For YSc (WC type), the biaxial strain in the (0001) plane is sought at which the density of states near the Fermi level equals 1.99 states/eV per atom, with a tolerance of 0.01 states/eV per atom. The values are obtained from calculations with PBE in FLEUR. The atomic positions and cell shapes were taken from earlier relaxations carried out with PBEsol. Results can be obtained at -2.4, -1.2, 0, +1.2 and +2.4 %, and at no other settings.

The search begins at 0 %, where the result is 1.96 states/eV per atom. This value is too low, and a single run does not indicate in which direction to proceed. A second run is therefore made at +2.4 %, giving 1.92 states/eV per atom. The last step went in the wrong direction. The next run is therefore made at -1.2 %, on the other side, and gives 1.99 states/eV per atom. At -1.2 %, the calculation gives 1.99 states/eV per atom, which meets the target. This completes the search after three runs.